We want the biaxial strain in the (0001) plane at which Si3Ge2Sn2C3 (R3m) has a density of 5.304 g/cm³, to within 0.020 g/cm³. The runs below use LDA in CP2K. Only the settings -2, -1, 0, +1 and +2 % can be used here, so any value in between has to be judged from these runs.

We start at 0 %. This gives 5.215 g/cm³.
At this point the result is too low. It is known that stretching a crystal usually lowers its density. Following that, the next run uses -1 %, and the value there is 5.297 g/cm³.
This is acceptably close to the target of 5.304 g/cm³, so the search is complete.